Choosing from crystals that contain calcium on the basis of band gap

This entry seeks a crystal with a band gap of 1.4 eV, within 0.2 eV, among 12 crystals that contain calcium. Each candidate is calculated in turn with HSE06@PBE, using GPAW 26.7.0. Structural relaxation had been carried out earlier with PBEsol. For all candidates the mean atomic mass is available in advance:

```
candidate          structure  mean atomic mass (u)
SrCaO4                  I422                  31.9
Rb2CaZnF6             P4/mmm                  39.0
CaZnTeSe                 R3m                  78.0
Ca2ZrPbO6              Fm-3m                  47.5
Ba3CaTa2O9             P-3m1                  63.9
BaCaZr2O6             P4/mmm                  45.6
CaLiAlF6                P312                  20.9
SrCaF4                  R-3m                  33.9
CaZr2PbO6             P4/mmm                  52.6
CaSnB2O6                 R-3                  27.6
BaCaMgTeO6             F-43m                  42.5
CaHfO3      cubic perovskite                  53.3
```

Within crystals that contain calcium, earlier work shows that a smaller band gap is mostly found together with a higher mean atomic mass, and candidates are chosen accordingly.

For CaLiAlF6, the first candidate, the band gap comes out at 10.1 eV. With the result above the target, Ba3CaTa2O9 follows, having a mean atomic mass of 63.9 u, which is higher. Its result is 5.1 eV. The value lies above the target, so CaZnTeSe, whose mean atomic mass of 78.0 u is higher, is calculated next, giving 1.4 eV. As the value meets the target of 1.4 eV within the tolerance, the search ends with this crystal.